Target: a band gap of 2.86 eV ± 0.10 eV, sought among 8 crystals of space group Cc. Each candidate is a separate r2SCAN calculation in VASP 6.6.1.

For each candidate, the mean nearest-neighbour distance is already known from earlier calculations and is given here.

| candidate | mean nearest-neighbour distance (Å) |
|---|---|
| LiPSe2 | 2.38 |
| GeO2 | 1.74 |
| SnO2 | 1.94 |
| AlIn2P3 | 2.42 |
| SiO2 | 1.61 |
| In3AsP2 | 2.57 |
| YNbMn2O6 | 1.99 |
| Hf2N2O | 2.05 |

Earlier work on crystals of space group Cc suggests that their mean nearest-neighbour distances and band gaps mostly move in opposite directions, a larger mean nearest-neighbour distance going with a smaller band gap. That guided the selection here.

First candidate: LiPSe2, 1.12 eV. Too low. Moving to a smaller mean nearest-neighbour distance, the search takes YNbMn2O6, at 1.99 Å, which returns 1.44 eV. To bring the value up, a candidate with a smaller mean nearest-neighbour distance is needed. GeO2, whose mean nearest-neighbour distance is 1.74 Å, gives 4.19 eV. Draw a straight line through the last two results. It reaches the target near a mean nearest-neighbour distance of 1.86 Å. The closest remaining candidate is SnO2 (1.94 Å), and it gives 2.78 eV. As this is close enough to the target of 2.86 eV, no further crystals were examined.